## NiWMo2 (Cmm2): strain along [100] under uniaxial stress needed for a given volume per atom

Target: a volume per atom of 14.186 Å³ (within 0.004 Å³) for NiWMo2 (Cmm2). The strain along [100] under uniaxial stress is varied and each setting is calculated with PBEsol in VASP 6.6.1. Calculations are available only at -1.6, -0.8, 0, +0.8 and +1.6 %.

First run: 0 %, giving 14.235 Å³. The last result is too high. As stretching a crystal usually gives it more volume, the next candidate is -0.8 %, whose run gives 14.213 Å³. Drawing a straight line through the last two runs puts the target near -1.78 %. The closest available setting is -1.6 %, which gives 14.188 Å³. This satisfies the tolerance. No more settings are tried.